### Adjustment of the minimum direct gap of Si7SnC8 (P3m1) by shear strain between [11-20] and [0001]

This entry records the search for the shear strain between [11-20] and [0001] at which the minimum direct gap of Si7SnC8 (P3m1) reaches 3.38 eV, within 0.01 eV. Each run is an HSE06@PBE calculation performed in GPAW. All structures used here were previously relaxed with PBE. Calculations are available only at the following settings: 0, +2.25, +4.5 and +6.75 %.

A first calculation at +6.75 % returns 3.24 eV.

At the extreme setting used first, the value was too low. This leaves only the settings on one side to be tried. The run at +4.5 % gives 3.38 eV.

With this result inside the tolerance, the search is complete after two runs.